Which of the scandium vacancies has the wanted defect formation energy

This search runs through 10 scandium vacancies, one calculation at a time, until one has a defect formation energy of 10.88 eV, within 0.40 eV. All calculations use PBEsol in VASP.

For each of the candidates, the outward shift of the neighbours is known from previous calculations:

```json
[
  {"candidate": "CuScO2", "crystal structure": "R-3m", "defect": "Sc vacancy, cell of 27 atoms", "mean outward shift of neighbours (Å)": 0.264},
  {"candidate": "ScBiSO2", "crystal structure": "P-6m2", "defect": "Sc vacancy, cell of 29 atoms", "mean outward shift of neighbours (Å)": 0.369},
  {"candidate": "ScAl3", "crystal structure": "Cu3Au type", "defect": "Sc vacancy, cell of 31 atoms", "mean outward shift of neighbours (Å)": -0.065},
  {"candidate": "YSc2In3N6", "crystal structure": "P3m1", "defect": "Sc vacancy (site 1 of 2), cell of 35 atoms", "mean outward shift of neighbours (Å)": 0.166},
  {"candidate": "Sc3In", "crystal structure": "Cu3Au type", "defect": "Sc vacancy, cell of 31 atoms", "mean outward shift of neighbours (Å)": -0.051},
  {"candidate": "Mg2Sc", "crystal structure": "P6_3/mmc", "defect": "Sc vacancy, cell of 23 atoms", "mean outward shift of neighbours (Å)": -0.021},
  {"candidate": "YScFe4", "crystal structure": "F-43m", "defect": "Sc vacancy, cell of 23 atoms", "mean outward shift of neighbours (Å)": 0.004},
  {"candidate": "ScGaCu2O4", "crystal structure": "P-3m1", "defect": "Sc vacancy, cell of 31 atoms", "mean outward shift of neighbours (Å)": 0.151},
  {"candidate": "ScAl2GaO6", "crystal structure": "R3", "defect": "Sc vacancy, cell of 39 atoms", "mean outward shift of neighbours (Å)": 0.153},
  {"candidate": "ScAlInN3", "crystal structure": "P3m1", "defect": "Sc vacancy, cell of 23 atoms", "mean outward shift of neighbours (Å)": 0.102}
]
```

For scandium vacancies, earlier results suggest a useful rule: where the outward shift of the neighbours is larger, the defect formation energy is mostly higher too. This helps decide which candidate to try.

1. The first candidate is the Sc vacancy in ScAl3, whose defect formation energy comes out at 2.55 eV.
2. Since the value falls short, the search moves to the Sc vacancy in YSc2In3N6, whose outward shift of the neighbours of 0.166 Å is larger. It gives 9.45 eV.
3. Following a straight line through the latest pair of results gives an outward shift of the neighbours of about 0.214 Å. At 0.264 Å, the Sc vacancy in CuScO2 is the closest candidate left, and it gives 10.61 eV.

The value now falls within the accepted range around the target, so this is the crystal the search was after.